Which of 11 films that contain selenium has an electron affinity of 3.64 eV, within 0.06 eV? To answer this, I calculated the electron affinity of one candidate after another with HSE06+D3(BJ) in VASP 6.6.1. Before these calculations, I relaxed all structures with PBEsol. For reference, the candidates and their band gap, known from earlier calculations, are:

| candidate | crystal structure | film | band gap (eV) |
|---|---|---|---|
| CdHgTeSe(11-20) | R3m | 4.5 Å | 2.25 |
| Sn3Se2O4(001) | – | 8 Å, Se at the surface | 1.38 |
| Bi2SeO2(101) | I4/mmm | 7.4 Å | 2.52 |
| BaSe(001) | rock salt | 13.1 Å | 2.70 |
| Zn5Se2S3(110) | – | 10 Å, Se at the surface | 3.25 |
| LiAsSe2(010) | Cc | 10.8 Å | 1.43 |
| ZnSe(11-20) | wurtzite | 11.9 Å | 3.05 |
| ZnCd4Se2S3(100) | Imm2 | 6.2 Å | 2.75 |
| MgZn3SeS3(010) | Cm | 9.7 Å | 3.73 |
| GaCuSe2(110) | I-42d | 7.9 Å | 2.18 |
| GaInSeS(100) | Pmn2_1 | 3.9 Å | 1.84 |

I picked the next candidate using a trend seen in earlier results for films that contain selenium, where those with a larger band gap mostly have a smaller electron affinity.

Starting with Sn3Se2O4(001), I obtain 5.10 eV. To bring the result down, I turned to BaSe(001), which has a larger band gap of 2.70 eV. Its result is 2.09 eV. A linear estimate from the last two points gives a band gap of about 2.02 eV, so I chose GaCuSe2(110), whose band gap of 2.18 eV is the nearest among the remaining candidates. This gives 3.65 eV. This crystal is therefore the one I was looking for.